Density of Na4IrO4 (I4/m) as a function of strain along [110] under uniaxial stress

Search for the strain along [110] under uniaxial stress that brings the density of Na4IrO4 (I4/m) to 4.642 g/cm³, within 0.005 g/cm³. The values are calculated with PBE in VASP 6.6.1. The set of possible settings is fixed. It consists of -3.6, -2.4, -1.2 and 0 %.

Start at 0 %. Result: 4.605 g/cm³. Because stretching a crystal usually lowers its density and the current value is too low, the next setting to try is −2.4 %. This yields 4.677 g/cm³. Draw a straight line through the last two results. It meets the target at roughly −1.2 %. Next run: −1.2 %, giving 4.642 g/cm³. The target was 4.642 g/cm³. This result is within the tolerance, so the search ends.